The search seeks, among 16 crystals that contain iron, one with a net spin moment per atom of 2.1 μB to within 0.1 μB, calculating each candidate in turn with LAK in VASP. The calculations use structures relaxed earlier with PBE.

From earlier calculations, the candidates have the following densities of states near the Fermi level.

```
candidate    structure  DOS within 0.2 eV of the Fermi level (states/eV per atom)
SrFeCO2         P4/mmm                                                       0.18
MnFe2Co            R3m                                                       0.64
Fe3Co       Cu3Au type                                                       0.86
Fe4Co3Ni        P4/mmm                                                       0.68
FeNiPtMo          P4mm                                                       0.67
Nb2MnFe         P4/mmm                                                       0.65
FeNi          I4_1/amd                                                       0.67
Fe5Ni3            Cmmm                                                       0.57
KTaFeBiO6         P4mm                                                       0.28
FeCoPd            I4mm                                                       0.57
Fe2CoNi4Pd        C2/m                                                       0.39
Fe2Co2N         P4/mmm                                                       0.49
LuFeBiO         P4/nmm                                                       0.26
FeCo7             Cmm2                                                       0.77
Fe3PdN           Pm-3m                                                       0.56
Fe2NiCu           P3m1                                                       0.64
```

Candidates are selected according to a trend among crystals that contain iron: earlier results show that a higher density of states near the Fermi level mostly goes with a larger net spin moment per atom.

The first candidate, Fe4Co3Ni, gives a net spin moment per atom of 2.3 μB.

Too high, so the search turns to a lower density of states near the Fermi level, choosing MnFe2Co (0.64 states/eV per atom), which gives 2.6 μB.

The result for MnFe2Co moved away from the target, against the rule of thumb, so density of states near the Fermi level is not the only factor. To lower the result, Fe2Co2N, with a lower density of states near the Fermi level of 0.49 states/eV per atom, is calculated next: 1.8 μB.

From the last two results, a linear estimate gives a density of states near the Fermi level of about 0.55 states/eV per atom. The closest candidate left is Fe3PdN (0.56 states/eV per atom), which gives 1.8 μB.

To raise the result, Fe5Ni3, with a higher density of states near the Fermi level of 0.57 states/eV per atom, is calculated next: 2.1 μB.

This crystal is therefore the one sought, and the search ends.